Target: an ionisation energy of 5.140 eV for Al2SbP (R3m), give or take 0.040 eV. The setting to find is the thickness of a film with (11-20) faces. Calculations are done with PBE in VASP. The available settings are 4.1, 8.3, 12.4 and 16.6 Å. There are no runs at any other setting.

The first calculation, at 12.4 Å, yields 4.866 eV. Too low, and one run alone gives no direction. At 8.3 Å the result is 5.117 eV. This lies within the tolerance of the target, and the search is done.